The aim was to find the biaxial strain in the (001) plane that brings the density of W2MoSi6 (C222) to 8.65 g/cm³, within a tolerance of 0.01 g/cm³, on the basis of PBE calculations carried out in SIESTA. Runs can be carried out only at -1, -0.5, 0, +0.5 and +1 %, with no intermediate settings.

We began at 0 %, which yields 8.55 g/cm³.

With the current value too low, the choice of the next setting follows from the fact that stretching a crystal usually lowers its density. Accordingly, -1 % is calculated next and yields 8.67 g/cm³.

The target thus lies between the results at -1 % and 0 %, so the next run was made at -0.5 %, between the two, giving 8.61 g/cm³.

Between the neighbouring settings -1 % and -0.5 %, the result passes through the target of 8.65 g/cm³, yet neither of them lies within the tolerance. The setting -1 % comes closest, giving 8.67 g/cm³, and a straight line between the two results reaches the target at about -0.83 %.